Among 13 crystals that contain yttrium, we look for one whose transverse speed of sound is 2.319 km/s, to within 0.050 km/s. Each candidate is calculated separately with MACE-MPA-0, using MACE.

Below, the candidates are listed with their mean atomic mass, which we know beforehand.

```
candidate           mean atomic mass (u)
LaYTaNbO8 (P2)                        52
YCo3Ni2 (Cmmm)                        64
Y3Zn2Ag (P4/mmm)                      84
Y4BiSb3 (Pm-3m)                      116
LuYSc2Ta4O16 (C2)                     56
KYNb2O6 (P4/mmm)                      41
YAlInN3 (P3m1)                        45
LuY3Zr4Hf8 (P-6m2)                   140
KYSn2O6 (Fm-3m)                       46
Y4PClO4 (P2/m)                        49
LaYSi2O7 (C2)                         36
KYHf2O6 (Fm-3m)                       58
Y2HfTiO7 (Cm)                         47
```

Earlier results for crystals that contain yttrium show that those with a higher mean atomic mass mostly have a lower transverse speed of sound. We use this to guide the choice of candidates.

For LaYTaNbO8, the first crystal we calculate, the transverse speed of sound is 2.997 km/s. We are above the target, and a crystal with a higher mean atomic mass comes next: Y3Zn2Ag, at 84 u. Its result is 2.318 km/s. Since this falls within the tolerance, this crystal is the answer, found after two runs.